The question here is which biaxial strain in the (001) plane gives NiPtGe2 (Pmc2_1) a density of 10.934 g/cm³, to within 0.020 g/cm³. Calculations with PET-MAD-S 1.6, run in UPET 0.3.1, are used to answer it. We can perform runs at -2.4, -1.2, 0, +1.2 and +2.4 %, but at no other settings.

We begin at -2.4 %, which yields 11.366 g/cm³. Because stretching a crystal usually lowers its density, a result that is too high tells us which side to search next. The protocol takes 0 % and obtains 11.152 g/cm³.

From the last two results a linear estimate of +2.4 % follows. The nearest available setting to this is +2.4 %, which gives 10.946 g/cm³. With this the target of 10.934 g/cm³ is met within the tolerance, and the search is complete.